Selecting from crystals of space group R-3m by volume per atom

Which of 9 crystals of space group R-3m has a volume per atom of 22.0 Å³, within 0.7 Å³? The volume per atom is calculated with MACE-MPA-0+D3(BJ) in MACE, one candidate at a time.

The candidates and their known mean atomic masses are as follows.

| candidate | mean atomic mass (u) |
|---|---|
| Si5GeN8 | 23.2 |
| Mg2TeSe | 63.8 |
| Ca2TeSe | 71.7 |
| Sr2TeSe | 95.5 |
| NaTlSe2 | 96.3 |
| K2Sn2O3 | 51.9 |
| Y2AlIn2N5 | 50.4 |
| Al2AsCNO | 28.5 |
| As2Te2Se | 96.8 |

In crystals of space group R-3m, as earlier results show, the volume per atom mostly rises with the mean atomic mass: a higher mean atomic mass goes with a larger volume per atom. This guides the search.

The search starts with Y2AlIn2N5, which gives 12.5 Å³.

Too low. The search moves to a higher mean atomic mass and takes Ca2TeSe (71.7 u). Its result is 28.2 Å³.

By a linear estimate from the last two results, the target lies near a mean atomic mass of 63.3 u. The closest candidate left is Mg2TeSe (63.8 u). It gives 22.5 Å³.

This crystal is the one that was looked for, and the search ends after three runs.